### Choosing the biaxial strain in the (0001) plane that gives MgZnSe2 (R3m) a wanted volume per atom

For MgZnSe2 (R3m), where does the volume per atom hit 23.54 Å³, to within 0.03 Å³, as we vary the biaxial strain in the (0001) plane? We find out with LDA in SIESTA. We're limited here, because the only settings available for a run are -0.75, 0, +0.75 and +1.5 %.

Beginning at +0.75 %, the result is 23.73 Å³. The value so far is too high, and since stretching a crystal usually gives it more volume, the next setting to try is -0.75 %, which gives 23.32 Å³. From the last two runs, a straight line suggests about +0.05 %. So 0 % is next, being the nearest we have, and it comes out at 23.53 Å³. So we have hit the target of 23.54 Å³ within the tolerance, and it took three runs in total.